### Selecting one of the crystals of space group Cm that contain oxygen by its density of states near the Fermi level

Aim: to find which of 13 crystals of space group Cm that contain oxygen has a density of states near the Fermi level of 0.23 states/eV per atom, within 0.02 states/eV per atom. The density of states near the Fermi level is calculated with PBEsol in VASP 6.6.1, one candidate at a time.

Values of mean nearest-neighbour distance from earlier calculations are given for all candidates in the table below.

\begin{tabular}{lr}
\hline
candidate & mean nearest-neighbour distance (Å) \\
\hline
MgZn2CuO4 & 1.9514 \\
LaTi2SbO6 & 1.9970 \\
Ti2FeRuO6 & 1.8618 \\
Zn2CdTe2O & 2.2475 \\
Zn3CuO4 & 1.9557 \\
CdCu4O5 & 1.9516 \\
CoH2O2 & 1.1993 \\
FeRuSb2O6 & 1.9756 \\
LaTi2RuO6 & 2.0019 \\
FeRuBi2O6 & 2.0156 \\
LaScTi2O6 & 2.0106 \\
Ti2FeSeO3 & 2.0227 \\
LaTi2BiO6 & 2.0643 \\
\hline
\end{tabular}

Earlier results for crystals of space group Cm that contain oxygen show that those with a larger mean nearest-neighbour distance mostly have a lower density of states near the Fermi level. This guides the choice of candidates. The calculation of Ti2FeSeO3, as first candidate, yields 0.31 states/eV per atom. This is too high, so a crystal with a larger mean nearest-neighbour distance is taken next: LaTi2BiO6, with 2.0643 Å. It gives 0.22 states/eV per atom. That identifies the crystal in question, and the search stops here.